**Finding a crystal with a target minimum direct gap among crystals of three elements**

In this example we have 12 crystals of three elements and want to find one whose minimum direct gap is 3.00 eV, within 0.09 eV. The minimum direct gap is calculated for one candidate at a time, using SCAN in GPAW 26.7.0. Before these calculations, the crystal structures had already been relaxed with a different method, r2SCAN+D3(BJ).

For each candidate the mean atomic mass is known in advance, as the following table shows.

| candidate | structure | mean atomic mass (u) |
|---|---|---|
| ScInS3 | P3m1 | 51.2 |
| Sn3Se4S2 | P-3m1 | 81.8 |
| ZrPbBr6 | P312 | 97.2 |
| BSbN2 | R3 | 40.1 |
| W4Se7S | Cm | 110.0 |
| ScInTe3 | P3m1 | 108.5 |
| Ga4Se3S | Cm | 68.5 |
| Mo2SeS3 | Pm | 61.2 |
| Sn3Se2S4 | P-1 | 71.4 |
| Ga2TeSe | P6_3mc | 86.5 |
| Ga3InS4 | P3m1 | 56.5 |
| GaTlS2 | P3m1 | 84.6 |

Earlier results for crystals of three elements show that those with a higher mean atomic mass mostly have a smaller minimum direct gap, and we can use this to guide our choice.

Our first choice is GaTlS2. Its minimum direct gap turns out to be 0.66 eV. This is too low, so we next try a crystal with a lower mean atomic mass: ScInS3, whose mean atomic mass is 51.2 u. It gives 1.98 eV. To bring the value up toward the target, we pick a crystal with a lower mean atomic mass, namely BSbN2 with 40.1 u. It yields 3.00 eV. With this result we have found the crystal we were after, and no further calculations are needed. In total, the search for 3.00 eV took three runs.